### Looking through crystals that contain molybdenum for the formation energy we are after

Among 13 crystals that contain molybdenum, which one has a formation energy close to -1.88 eV/atom? We accept anything within 0.09 eV/atom. Each run is a PBEsol calculation in VASP 6.6.1. Here is the mean nearest-neighbour distance of each candidate. We know these from earlier calculations.

```
candidate          mean nearest-neighbour distance (Å)
NbW4MoC6 (P-6m2)                                2.1870
CaMoSnO6 (P312)                                 1.9939
Mo3Ge (Pm-3n)                                   2.5284
FeCoPtMo (P4/nmm)                               2.5917
Na2MoSiO6 (R-3)                                 1.9236
WMoSi2Ge2 (Cm)                                  2.6122
MoN (wurtzite)                                  1.9687
Ta5MoC3N3 (Imm2)                                2.0764
AgMo2Te4 (spinel)                               2.6965
Co5IrWMo (Amm2)                                 2.4904
Nb2WMoSi8 (Cmm2)                                2.6270
WMoO5 (I4mm)                                    1.8695
Mo3Ge5Sn2 (I-4m2)                               2.5131
```

We can lean on earlier results for crystals that contain molybdenum. In those, the formation energy is mostly higher where the mean nearest-neighbour distance is larger. So we pick candidates with that in mind.

We calculate MoN first and get -0.32 eV/atom.

Too high. We move to WMoO5, whose mean nearest-neighbour distance is smaller at 1.8695 Å. That gives -1.92 eV/atom.

This meets -1.88 eV/atom within the tolerance. So the search has found its crystal.